The aim of this search is to find the biaxial strain in the (0001) plane at which the volume per atom of Zn3HgTe2S2 (P3m1) reaches 24.56 Å³, within 0.03 Å³. Each setting is checked by a calculation with PBEsol in VASP. Calculations are limited to a fixed set of settings, namely -1.5, -1, -0.5 and 0 %.

At 0 %, the starting point, the result is 24.92 Å³. The latest result is too high. The next setting is taken from the side indicated by the fact that stretching a crystal usually gives it more volume, so the search proceeds to -1 %, where the value is 24.58 Å³. The result is within the tolerance, so the workflow accepts it and stops the search.